This search goes through 9 crystals of three elements to find one with an effective hole mass of 1.6 mₑ within 0.1 mₑ. Candidates are calculated one by one using r2SCAN in VASP 6.6.1. We start from the minimum direct gap of each candidate, which earlier calculations provide. The table shows the values.

```
candidate,minimum direct gap (eV)
Sc2ZnO4 (R3m),3.541
Ga2CdS4 (spinel),2.157
Ga5As2P3 (C2),1.768
Y3AlN4 (Pm),2.213
LuYO3 (R-3c),3.679
ScTaO4 (P-4m2),3.370
MnSiN2 (Pna2_1),2.713
Ga7As3P4 (R3m),1.358
Sn2SO3 (R-3m),2.371
```

Earlier results for crystals of three elements show that those with a larger minimum direct gap mostly have a larger effective hole mass. We use this to guide the choice.

First we calculate Ga5As2P3 and get 0.2 mₑ.

That is too low, so we move to a crystal with a larger minimum direct gap: Sn2SO3, at 2.371 eV. It gives 5.8 mₑ.

Drawing a straight line through the last two points, we expect the target near a minimum direct gap of 1.919 eV. We pick Ga2CdS4 (2.157 eV), the nearest remaining, and get 0.7 mₑ.

From a straight line through the last two results, the target should sit at a minimum direct gap of about 2.195 eV. Y3AlN4, with 2.213 eV, is the nearest remaining candidate and gives 0.8 mₑ.

After four runs, the search ends without a match. Going by the results so far and the rule we used to choose candidates, the crystal we want should have a minimum direct gap between 2.213 eV and 2.371 eV, but none of the untried candidates falls in that range. The closest result was the one for Y3AlN4, at 0.8 mₑ.